The task is to locate the biaxial strain in the (010) plane at which Ti3Al5 (Pmmm) reaches a volume per atom of 16.43 Å³, with a tolerance of 0.03 Å³. Calculations were done with PET-MAD-S 1.6 in UPET 0.3.1. Only the following settings can be checked: 0, +1, +2 and +3 %.

Run 1 was made at 0 % and gave 15.83 Å³. So far the value is too low, and stretching a crystal usually gives it more volume. On that basis +2 % is next. Outcome: 16.23 Å³. A straight line through the last two runs reaches the target at about +3.0 %. The nearest available setting is +3 %, which gives 16.45 Å³. The result meets the target (16.43 Å³) within tolerance. Search complete.